The question is at which pressure the lattice parameter b of CdSnSbI (Pmmn) reaches 4.291 Å, within 0.003 Å. Calculations with PBE+D3(BJ) in VASP answer it. Runs are available only at 0, 0.5, 1, 1.5 and 2 GPa.

At 0.5 GPa, the first run gives 4.275 Å. So far the result is too low. Because pressure usually shortens the lattice parameters, the search moved to 0 GPa. That run gave 4.290 Å. The search finished after two runs. The last result is within the tolerance.